Target formation energy among crystals that contain tin

We want to find, among 16 crystals that contain tin, one with a formation energy of −2.218 eV/atom, give or take 0.100 eV/atom. Candidates are calculated one after another with MACE-MPA-0 in MACE. The volume per atom of each candidate is already known from earlier calculations and is listed below.

```
candidate	volume per atom (Å³)
SrCaSn2O6 (Fm-3m)	13.668
CsSnPbBr5 (Fmmm)	37.489
SrHf2SnO6 (Pmm2)	14.487
La4Sn2Pb (I-42d)	33.897
BaAl2SnO6 (P4/mmm)	11.343
LiSn2BiO6 (P4/mmm)	13.400
Si3Sn (C2/m)	23.691
ReSnS4 (Imma)	21.819
ZrHf2SnO8 (Pmm2)	11.504
Ag12Sn3Sb (Pmm2)	19.620
CaSnB2O6 (R-3)	11.401
NaLaSn2O6 (P4/mmm)	13.591
HfSnS4 (I-4)	32.160
Si2Sn (P3m1)	25.135
SnPb3TeS3 (P4/mmm)	28.681
Ba2ZrSnSe6 (P4/mmm)	30.404
```

Previous results for crystals that contain tin point to a trend: a larger volume per atom mostly comes with a higher formation energy. The search follows this trend.

1. The search begins with La4Sn2Pb, giving −0.739 eV/atom.
2. Too high, then, so we look for a smaller volume per atom and pick Si3Sn (23.691 Å³). The result is 0.091 eV/atom.
3. Against the rule of thumb, Si3Sn ends up further from the target. The volume per atom is therefore only part of the picture, and the search continues. Since the value is too high, a crystal with a smaller volume per atom comes next. That is BaAl2SnO6, at 11.343 Å³, and it yields −2.367 eV/atom.
4. The last two results, taken on a straight line, reach the target at a volume per atom of approximately 12.092 Å³. The candidate closest to this value is ZrHf2SnO8 (11.504 Å³), for which the result is −3.123 eV/atom.
5. With ZrHf2SnO8, the result moves further from the target rather than closer, so the volume per atom alone cannot guide the search. We keep going. Since the value is too low, a crystal with a larger volume per atom comes next. That is Ag12Sn3Sb, at 19.620 Å³, and it yields −0.015 eV/atom.
6. The linear estimate from the last two results is a volume per atom of about 13.867 Å³. The closest remaining candidate is SrCaSn2O6, at 13.668 Å³, which gives −2.283 eV/atom.

The result meets the target of −2.218 eV/atom, so this is the crystal we wanted.